Among 12 crystals of four elements, we look for one with an effective hole mass of 0.243 mₑ within 0.030 mₑ. r2SCAN+D3(BJ) calculations in VASP handle one candidate after the other.

The table below shows the band gap of each candidate, as found in earlier calculations.

| candidate | structure | band gap (eV) |
|---|---|---|
| Al4Sb2AsP | P-42m | 0.98 |
| In8Te3Se3S2 | Pm | 0.71 |
| Mo2TeSe2S | Pm | 0.73 |
| W2Mo2Se5S3 | Cm | 0.96 |
| ZrHf2Se4S2 | Cm | 0.89 |
| GaIn3Se2S2 | R3m | 0.90 |
| Zn3Bi2S2Cl8 | C2/m | 3.04 |
| WMoTeS3 | Pm | 1.01 |
| ZrHfSnS6 | P3m1 | 1.26 |
| Al2Ga4Se3S3 | Cm | 1.74 |
| Bi3SbTe3Se3 | Cm | 0.39 |
| Cs2AgAuO2 | C2/m | 1.56 |

This trend holds for crystals of four elements in earlier results: as the band gap gets larger, the effective hole mass mostly gets larger. It guides which candidate comes next. The search begins with ZrHfSnS6, which gives 0.870 mₑ. Too high, so we choose Bi3SbTe3Se3, whose band gap is smaller at 0.39 eV. Its result is 0.138 mₑ. The last two results, joined by a straight line, point to a band gap of about 0.51 eV. Of the candidates left, In8Te3Se3S2 lies closest with 0.71 eV. It gives 0.229 mₑ. With this result inside the tolerance, the search is complete.